## Finding the thickness of a film with (10-10) faces at which CdTe (wurtzite) reaches a target electron affinity

For CdTe (wurtzite), we look for the thickness of a film with (10-10) faces that brings the electron affinity to 3.4 eV, within 0.1 eV. The runs are done with LDA in PySCF. Before these calculations, all structures were relaxed with a different method, PBEsol. Runs can only be done at 4, 7.9, 11.9 and 15.9 Å. Nothing in between is available.

We start at 11.9 Å and obtain 3.9 eV.

This is too high, and a single run does not show which way to go. A second run at 4 Å gives 3.4 eV.

This meets the tolerance, which ends the search after two runs.